We seek the share of Au replaced by Ag at which Au (fcc) attains a Poisson's ratio of 0.3786, within 0.0030, using PBEsol calculations in VASP 6.6.1. Calculations are, however, available only at 0, 25, 50, 75 and 100 %, so the answer must be drawn from these settings alone.

A first calculation at 25 % produces 0.4112. The result lies above the target, but one run cannot indicate the direction to move. A second run at 50 % gives 0.3897.

The change was in the right sense but too small, and 75 %, beyond the last setting, is tried next. This yields 0.3766. The target of 0.3786 is thereby met to within the tolerance, and the search stops here. The runs, interpolated, suggest that 0.3786 itself corresponds to approximately 71.2 %.